Which of 15 crystals that contain fluorine has a density of 3.976 g/cm³, within 0.100 g/cm³? To find out, I calculated the density for one candidate at a time. I used PBEsol in the unnamed plane-wave code. The table below shows the known mean atomic mass of each candidate.

| candidate | structure | mean atomic mass (u) |
|---|---|---|
| KMgF3 | cubic perovskite | 24 |
| ScInF6 | R-3 | 34 |
| Ca2BrF3 | R3m | 36 |
| BiTeF | P6_3mc | 119 |
| MnF2 | P4_2/mnm | 31 |
| Cs2LiGaHF5 | Cm | 44 |
| InF3 | R-3c | 43 |
| Ca2CdSe2F2 | P-4m2 | 56 |
| Cd3Br4F2 | I4/mmm | 77 |
| Sr2CaF6 | Immm | 37 |
| LiVI2F | P2/m | 66 |
| RbBF4 | Cmcm | 29 |
| Nb2Ag2N3F3 | C2 | 50 |
| Sc2InF9 | Cmmm | 31 |
| VNiI2F | P2/m | 76 |

Earlier results for crystals that contain fluorine show a trend. Those with a higher mean atomic mass mostly have a higher density. We use this to guide the choice.

The first candidate is InF3. Its density comes out as 4.670 g/cm³. The value lies above the target. A crystal with a lower mean atomic mass is therefore next. This is RbBF4, at 29 u. The result is 2.627 g/cm³. A linear estimate from the last two results gives a mean atomic mass of about 38 u. The closest remaining candidate is Sr2CaF6, at 37 u. Its result is 4.046 g/cm³. The result lies within the tolerance. This crystal is the answer, found after three runs.